Which of 16 films with (100) faces has an electron affinity of 4.1 eV, to within 0.2 eV? I answer it with PBE+D3(BJ) in SIESTA, one candidate after another. The structures come from an earlier relaxation with PBEsol, not with the method used here. From earlier calculations, the candidates have the following values of band gap.

| candidate | crystal structure | film | band gap (eV) |
|---|---|---|---|
| Ba2CaB2O6(100) | C2/m | 4.2 Å | 2.53 |
| GeSnO4(100) | Cmmm | 12.9 Å | 0.72 |
| MgCd4Se5(100) | I-4m2 | 8.6 Å | 1.79 |
| AlGa2As3(100) | Imm2 | 6.0 Å | 0.26 |
| SiGeN2O(100) | P2_1 | 14.4 Å | 2.99 |
| Mg3TeSeS(100) | Imm2 | 10.7 Å | 2.26 |
| Sr2Li2TeC(100) | Pmn2_1 | 8.2 Å | 0.45 |
| RbGeCl3(100) | P2_1/m | 5.5 Å | 3.98 |
| AlIn2Sb3(100) | I-4m2 | 9.1 Å | 0.80 |
| BaLa2Cl8(100) | C2/m | 4.2 Å | 3.80 |
| Al2GaAs3(100) | I-4m2 | 8.0 Å | 1.11 |
| Cs3I2Br(100) | Cmmm | 9.4 Å | 3.58 |
| GeO2(100) | rutile | 13.3 Å | 1.81 |
| Al5As2P3(100) | Imm2 | 5.9 Å | 0.25 |
| MgZn3S4(100) | Pmn2_1 | 9.6 Å | 3.14 |
| AlIn2P3(100) | Imm2 | 8.1 Å | 1.43 |

Among films with (100) faces, a larger band gap mostly goes with a smaller electron affinity, according to earlier results. That guides which candidate I try.

The first candidate is MgZn3S4(100), with an electron affinity of 2.9 eV. That is too low, so I take a crystal with a smaller band gap next: Mg3TeSeS(100), whose band gap is 2.26 eV. It gives 3.2 eV. The result falls short, so a crystal with a smaller band gap comes next. For MgCd4Se5(100) (1.79 eV) I get 3.9 eV. This lies within the tolerance, so the search ends with this crystal after three runs.